# Protocol: setting the Poisson's ratio of KTaO3 (cubic perovskite) through the pressure

For KTaO3 (cubic perovskite), the pressure is to be found at which the Poisson's ratio comes to 0.247 ± 0.001. Each setting is calculated with PET-OMAD-S in UPET. Within this protocol, a run can be made at each of 0, 2, 4 and 6 GPa, and at no setting outside this list.

We begin at 0 GPa, which yields 0.242. At the outer end of the range, the first run fell short of the target. This leaves one direction open, and the protocol continues with 2 GPa. The value obtained there is 0.247. With this the target of 0.247 is met within the tolerance, and the search is complete.